Which of 11 crystals that contain silicon has a density of 4.841 g/cm³, within 0.300 g/cm³? The density is calculated for one candidate at a time with PET-OMat-S in UPET.

Below, each candidate appears with its known mean atomic mass.

```
candidate    structure  mean atomic mass (u)
CoPdSi4           R-3m                 46.28
Li4InAgSi2        R-3m                 38.33
Hf3NbSi8          C222                 71.09
TiSi5C6           P3m1                 21.70
Ti2Si3Sn2C3       P3m1                 45.34
Co2PdRuSi8         R3m                 45.84
CoPd3Pt4Si8         Pm                 86.45
VW3Si8            Immm                 68.93
Zr3CoNi4Si4         Pm                 56.64
Si5GeP2N6           Pm                 25.65
NiPtSiGe        Pmc2_1                 88.62
```

For crystals that contain silicon, earlier results point to a trend: a higher mean atomic mass mostly comes with a higher density. The choice of candidates follows it. First comes Li4InAgSi2, whose density comes out as 4.103 g/cm³. This is too low, so a crystal with a higher mean atomic mass comes next: Ti2Si3Sn2C3, whose mean atomic mass is 45.34 u. It gives 4.837 g/cm³. The target of 4.841 g/cm³ is met within the tolerance by this crystal, and no further candidates are needed.